For 11 films with (110) faces, PBEsol calculations in VASP determine the electron affinity one crystal at a time until one matches 3.05 eV within 0.05 eV.

The following table lists the band gap for each candidate, taken from earlier calculations.

| candidate | crystal structure | film | band gap (eV) |
|---|---|---|---|
| Pb4Se3S(110) | P4/mmm | 15.1 Å | 0.589 |
| MgS(110) | rock salt | 3.7 Å | 2.101 |
| InP(110) | zinc blende | 22.9 Å | 0.875 |
| GaCuTe2(110) | I-42d | 4.2 Å | 1.212 |
| ZnTe(110) | zinc blende | 15.0 Å | 1.601 |
| LiAlH4(110) | P-43m | 8.5 Å | 3.478 |
| PtSnTe4(110) | Imma | 5.7 Å | 0.486 |
| CdGeAs2(110) | I-42d | 4.2 Å | 0.961 |
| CdS(110) | zinc blende | 12.4 Å | 1.473 |
| AlIn2N3(110) | – | 11 Å, Al at the surface | 0.320 |
| Cd5Se2S3(110) | – | 10 Å, Se at the surface | 1.365 |

In earlier results, films with (110) faces whose band gap is larger mostly show an electron affinity that is smaller. The choice of candidates relies on this. We start with InP(110), whose electron affinity comes out as 4.29 eV. That is too high, so the next candidate has a larger band gap: LiAlH4(110), at 3.478 eV. It gives 3.08 eV. This crystal meets the target, and the search ends.